I want the biaxial strain in the (001) plane that brings the density of Al4Cu15 (P4/mmm) to 7.703 g/cm³, within 0.008 g/cm³, and I find it through r2SCAN calculations in the unnamed code. The workflow only runs at a fixed set of settings, so I can choose among -3, -2, -1 and 0 % and no other values.

The first run, at 0 %, gives 7.536 g/cm³. At this point the result was too low. It is known that stretching a crystal usually lowers its density, so the next run used -1 % and gave 7.588 g/cm³.

From the last two runs, a linear estimate gives roughly -3.2 %. I use -3 %, as close as the settings allow, and get 7.698 g/cm³. The search is complete after three runs, as the result falls within the tolerance.